Adjusting strain along [0001] under uniaxial stress to reach a target Fermi velocity in ZrMoN2 (P-6m2)

At which strain along [0001] under uniaxial stress does the Fermi velocity of ZrMoN2 (P-6m2) reach 2.53 ×10⁵ m/s, within 0.01 ×10⁵ m/s? Calculations with PBEsol in VASP 6.6.1 answer the question. Calculations are available only at -1.2, 0, +1.2 and +2.4 %.

A first run at 0 % yields 2.60 ×10⁵ m/s. That is too high. To find out which way the value moves, a second run is made at +1.2 %, and it gives 2.53 ×10⁵ m/s. Since the value is now within the tolerance, no further runs are needed. The search took two runs in all.